## Picking one of the crystals of space group R3m that contain selenium by its maximum zone-centre phonon frequency without LO shift

Which of 14 crystals of space group R3m that contain selenium has a maximum zone-centre phonon frequency without LO shift of 170 cm⁻¹, within 9 cm⁻¹? We calculate the maximum zone-centre phonon frequency without LO shift with PET-MAD-S 1.6 in UPET 0.3.1, one candidate at a time.

Earlier calculations give us a starting point: the bulk modulus of each candidate, shown in the table below.

```
candidate    bulk modulus (GPa)
Pb5Te2Se2S                   45
Hg5Te2Se2S                   43
MgGeSeS                      62
Zn3Cd2Se2S3                  61
Zn3Cd5SeS7                   62
GeSnTeSe                     27
Hg5Se2S3                     50
Mg2Zn3SeS4                   65
InCuSe2                      55
ZnHgSeS                      57
Cd3HgTe3Se                   40
Zn3BeSeS3                    75
Zr4SeS7                      43
Mg3PbTe2Se2                  51
```

Earlier results for crystals of space group R3m that contain selenium show that those with a higher bulk modulus mostly have a higher maximum zone-centre phonon frequency without LO shift as well. We use this to guide the choice among the candidates.

1. Our first calculation is for Mg2Zn3SeS4, with a result of 401 cm⁻¹.
2. The value lies above the target, so we turn to Hg5Te2Se2S, whose bulk modulus of 43 GPa is lower. It comes out at 246 cm⁻¹.
3. From a straight line through the previous two results, the target should sit at a bulk modulus near 32 GPa. The best match left is GeSnTeSe, whose bulk modulus is 27 GPa, and it gives 177 cm⁻¹.

That makes this crystal the one we wanted, and the search is done.